One candidate at a time, GFN1-xTB calculations in tblite 0.8.0 give the transverse speed of sound of 11 crystals of space group Cm that contain phosphorus until one reaches 2.76 km/s, within 0.02 km/s.

Candidates and their mean nearest-neighbour distance, from earlier calculations:

| candidate | mean nearest-neighbour distance (Å) |
|---|---|
| AlGa3InAs3P2 | 2.43 |
| AlGaIn3P5 | 2.46 |
| Al2Ga4SbAs3P2 | 2.44 |
| Al5As2P3 | 2.39 |
| AlGa3In2As3P3 | 2.43 |
| Ga4SbAs2P | 2.48 |
| Al4Ga3InAs2P6 | 2.40 |
| AlGa3In2P6 | 2.49 |
| Al5Ga3As7P | 2.42 |
| Al4Ga2As5P | 2.41 |
| Al2GaAs2P | 2.40 |

For crystals of space group Cm that contain phosphorus, a larger mean nearest-neighbour distance has mostly come with a lower transverse speed of sound in earlier results, and the choice uses this.

The first candidate is Al4Ga3InAs2P6. Its transverse speed of sound comes out as 3.04 km/s.

To bring the value down, the next candidate has a larger mean nearest-neighbour distance: AlGa3InAs3P2 (2.43 Å). It returns 2.60 km/s.

Joining the last two results by a straight line points to a mean nearest-neighbour distance of roughly 2.42 Å. Al5Ga3As7P lies nearest with 2.42 Å and yields 2.68 km/s.

The last two points suggest, on a straight line, a mean nearest-neighbour distance of about 2.41 Å. With 2.41 Å, Al4Ga2As5P is the closest remaining choice, giving 2.75 km/s.

Done in four runs: this crystal is the one that was looked for.